The substitution energy of mercury-doped crystals: looking for a target value

The target is a substitution energy of 2.592 eV, within 0.200 eV, among 14 mercury-doped crystals. Calculations with SevenNet-l3i5 in SevenNet 0.13.0 were done for one candidate at a time. Values of the change in volume per atom from earlier calculations are available for all the candidates and are listed in the table.

| candidate | crystal structure | defect | change in volume (%) |
|---|---|---|---|
| Zn2GaCuSe4 | I-42m | Hg-doped, cell of 32 atoms | 2.6 |
| GaInSbAs | P3m1 | Hg-doped, cell of 36 atoms | 1.0 |
| BaMg2Tl | Heusler | Hg-doped, cell of 32 atoms | -0.9 |
| MnCo2Si | Heusler | Hg-doped, cell of 32 atoms | 2.5 |
| AlInAsP | R3m | Hg-doped, cell of 28 atoms | -0.4 |
| Nb3Al5 | Pmmm | Hg-doped, cell of 32 atoms | 1.0 |
| Ga3AlAs4 | Pm-3m | Hg-doped, cell of 32 atoms | 1.8 |
| AlGa2In3P6 | C2 | Hg-doped, cell of 36 atoms | -0.3 |
| Mg2Cd3Te5 | R3m | Hg-doped, cell of 30 atoms | 0.2 |
| ZnAg2SiO4 | Pc | Hg-doped, cell of 32 atoms | 2.3 |
| Y2Sc2InN5 | R3m | Hg-doped, cell of 40 atoms | 0.4 |
| Al2In5AsP6 | Imm2 | Hg-doped, cell of 28 atoms | 1.4 |
| Al2InN3 | P3m1 | Hg-doped, cell of 36 atoms | 2.7 |
| LiZnN | half-Heusler | Hg-doped, cell of 48 atoms | 4.3 |

Previous results indicate that, for mercury-doped crystals, those with a larger change in volume per atom tend to have a higher substitution energy as well. I used this to select the candidates.

I began with Hg-doped Al2In5AsP6, which gives 1.656 eV. The result falls short of the target, so Hg-doped ZnAg2SiO4 was chosen for its larger change in volume per atom (2.3 %). It gives 2.718 eV. This is within the tolerance, so this crystal is the one that was being looked for.